**Sr2ZnMoO6 (Fm-3m): finding the biaxial strain in the (110) plane that gives a chosen density**

The task is to find the biaxial strain in the (110) plane that gives Sr2ZnMoO6 (Fm-3m) a density of 5.769 g/cm³, to within 0.010 g/cm³. The density is calculated with PBE in VASP 6.6.1. Only the settings -3, -2, -1 and 0 % can be computed.

A first calculation at 0 % gives 5.574 g/cm³.

At this stage the value is too low. Because stretching a crystal usually lowers its density, the search moves to −1 %. The result is 5.639 g/cm³.

The last two runs define a straight line. It meets the target at roughly −3.0 %, so the next run is at −3 %. The value is 5.770 g/cm³.

This value is close enough to the target of 5.769 g/cm³. No further run is needed.

The following table gathers the runs just described. Their order is the order of execution.

```
strain (%)  density (g/cm³)
0                     5.574
−1                    5.639
−3                    5.770
```